The pressure is sought at which the lattice parameter c of WO3 (Pbcn) comes to 7.4550 Å, to within 0.0200 Å. Runs use MACE-MPA-0 with MACE. The answer is limited to the computed settings, which are 0, 4, 8 and 12 GPa.

First run: 0 GPa, giving 7.6930 Å.

The value so far is too high. Since pressure usually shortens the lattice parameters, the next run uses 8 GPa, which gives 7.4625 Å. This is within the tolerance of the target, and the search ends after two runs.